**Biaxial strain in the (0001) plane needed to reach a target mean nearest-neighbour distance in B2SbP (R3m)**

The task is to find the biaxial strain in the (0001) plane at which B2SbP (R3m) has a mean nearest-neighbour distance of 2.063 Å, to within 0.001 Å. The calculations use rev-vdW-DF2 in CP2K. The runs were limited to 0, +1, +2 and +3 %, and any answer has to be chosen from among these settings.

The search starts at 0 %, and the value there is 2.044 Å. Because stretching a crystal usually moves its atoms apart, a result that is too low tells us which side to search on. The next run uses +1 % and gives 2.054 Å. The last two results, joined by a straight line, reach the target at about +1.9 %. Taking the nearest available setting, +2 %, gives 2.063 Å. This meets the target within the tolerance, and the search stops after three runs.